Goal: among 12 crystals that contain silicon, one with a band gap of 0.576 eV, within 0.080 eV. The band gap is calculated per candidate with PBEsol in CP2K. Before the calculations, each structure was relaxed using PBE. The mean atomic mass of every candidate is already known and is listed below.

```
candidate          mean atomic mass (u)
WSiGeO6 (P2)                         42
SiO2 (I4_1/amd)                      20
LaRu2Si2 (I4/mmm)                    79
SnSiO4 (I4_1/a)                      35
TiNiSi2 (Pmn2_1)                     41
ZrTiSi2Ge2 (F222)                    57
Si5PbC6 (P31m)                       35
Hf2Ti2VSi3 (Pm)                      73
HfTiSi8C10 (Cm)                      29
Si13Ge3 (Cm)                         36
WSi2GeO8 (Pm)                        37
SrNiSi2O6 (C2/c)                     30
```

Earlier results for crystals that contain silicon show that those with a higher mean atomic mass mostly have a smaller band gap. This guides the choice of the next candidate. Starting with WSiGeO6, we get 0.448 eV. Since the value is below the target, the next choice is TiNiSi2, whose mean atomic mass is lower at 41 u. The result is 0.000 eV. With TiNiSi2 the result got worse, contrary to the rule of thumb. This shows that the mean atomic mass is only a rough guide. We continue. We need a higher value and therefore a lower mean atomic mass. The next candidate, SnSiO4 (35 u), yields 1.600 eV. Drawing a straight line through the last two results gives a mean atomic mass of about 39 u for the target. Next, then, is WSi2GeO8 (37 u), with 0.000 eV. The result falls short of the target. We pick a crystal with a lower mean atomic mass, Si13Ge3 at 36 u, and obtain 0.576 eV. The search ends with this crystal, which meets the target after five runs.